The aim here is to find the biaxial strain in the (0001) plane at which the minimum direct gap of NaLiNb2O6 (R3) reaches 4.061 eV, within 0.007 eV. Calculations with PBE in Quantum ESPRESSO provide the answer. Runs are available at -1.6, -0.8, 0, +0.8 and +1.6 % and at no other settings.

The first run, at 0 %, gives 4.036 eV.

Since the value is too low and the direction is not yet known, a second run is made at +1.6 %. It yields 3.947 eV.

A straight line through the last two runs reaches the target at about -0.45 %. The nearest available setting is -0.8 %, which gives 4.062 eV.

That falls inside the tolerance, which brings the search to a close.